The question is at which biaxial strain in the (100) plane the volume per atom of TaBiSe4 (Cm) reaches 24.794 Å³, within 0.050 Å³. Calculations with PBE+D3(BJ) in VASP answer it. Only the settings -1, 0, +1 and +2 % are available for runs.

The first run is made at +2 %. It gives 25.759 Å³. The last result was too high. It follows from physics that stretching a crystal usually gives it more volume. The search accordingly proceeds to 0 %. The run gives 25.095 Å³. Drawing a straight line through the last two runs puts the target at about -0.9 %. The run is made at -1 %, as close as possible. It gives 24.823 Å³. The target of 24.794 Å³ is met within the tolerance. The search stops here.

Below, the runs are listed in the order in which they were carried out.

```
strain (%)  volume per atom (Å³)
2                         25.759
0                         25.095
-1                        24.823
```